Among 15 crystals of two elements, we seek a crystal whose transverse speed of sound equals 4.20 km/s to within 0.08 km/s. Candidates are calculated one after the other with SevenNet-0, using SevenNet 0.13.0. Earlier calculations provide the mean nearest-neighbour distance for all candidates. These values are collected below.

\begin{tabular}{lrr}
\hline
candidate & structure & mean nearest-neighbour distance (Å) \\
\hline
ScPd3 & Cu3Au type & 2.8387 \\
Cr5W2 & C2/m & 2.4912 \\
MgTe & zinc blende & 2.8194 \\
CoMo2 & I4/mcm & 2.4843 \\
WMo6 & R-3 & 2.7334 \\
TaAg4 & I4/m & 2.8934 \\
NaBi & P4/mmm & 3.4209 \\
CoNi8 & I4/mmm & 2.4761 \\
GaSb & zinc blende & 2.6923 \\
K2O & antifluorite & 2.8017 \\
CdSe & wurtzite & 2.6892 \\
Ni2Ru3 & P4/mmm & 2.5969 \\
InSb & wurtzite & 2.8736 \\
SiO2 & P3\_221 & 1.6256 \\
Al4Co & R-3m & 2.6116 \\
\hline
\end{tabular}

Earlier results for crystals of two elements show that those with a larger mean nearest-neighbour distance mostly have a lower transverse speed of sound. This guides the choice of the next candidate. The search begins with K2O. Its transverse speed of sound is 2.51 km/s. This is too low, so a crystal with a smaller mean nearest-neighbour distance is taken next: SiO2, with a mean nearest-neighbour distance of 1.6256 Å. It gives 4.17 km/s. The crystal thus meets the target of 4.20 km/s, and no further candidate is examined.